A wanted formation energy sought among crystals of space group R3m that contain selenium

Calculations with SevenNet-0+D3(BJ) in SevenNet 0.13.0 are made for one candidate at a time, to find which of 11 crystals of space group R3m that contain selenium has a formation energy of −0.56 eV/atom within 0.03 eV/atom. The mean atomic mass of each candidate is already known and is listed below.

| candidate | mean atomic mass (u) |
|---|---|
| Ga2TeSe | 87 |
| GaInSe2 | 86 |
| SbAsTeSe2 | 96 |
| Bi2Sb2Te5Se | 138 |
| Sb2As2Te5Se | 111 |
| Sb2TeSe2 | 106 |
| GaSbTeSe2 | 95 |
| Al2SeS | 41 |
| MoSeS | 69 |
| GaSe | 74 |
| ScSbTeSe2 | 90 |

For crystals of space group R3m that contain selenium, a higher mean atomic mass has mostly been found together with a higher formation energy. The next candidate is chosen on this basis.

A formation energy of −0.78 eV/atom is obtained for the first candidate, Al2SeS.

The result falls short of the target, and a candidate with a higher mean atomic mass is therefore chosen, namely MoSeS (69 u). It yields −0.88 eV/atom.

Against the rule of thumb, the result for MoSeS lies further from the target, so other factors besides the mean atomic mass must play a role. The search continues. As the value is too low, SbAsTeSe2 is calculated next, its mean atomic mass being higher at 96 u. The result is −0.14 eV/atom.

A mean atomic mass of about 81 u is estimated for the target by a straight line through the last two points. GaInSe2, with 86 u, comes nearest and yields −0.52 eV/atom.

This is too high, so a crystal with a lower mean atomic mass is taken next: GaSe, with 74 u. It gives −0.58 eV/atom.

This crystal matches the target of −0.56 eV/atom, and the search is stopped.